## The strain along [010] under uniaxial stress needed for a chosen volume per atom in FeS2 (Pnnm)

The question is at which strain along [010] under uniaxial stress the volume per atom of FeS2 (Pnnm) reaches 13.458 Å³, within 0.020 Å³. We answer it with TPSS calculations in VASP 6.6.1. The settings we can actually compute are -1.2, 0, +1.2 and +2.4 %, and no others.

Run one, at 0 %: 13.588 Å³.

We are too high at the moment. We know that stretching a crystal usually gives it more volume. That points to -1.2 %, which gives 13.459 Å³. That is within the tolerance, so the search stops here.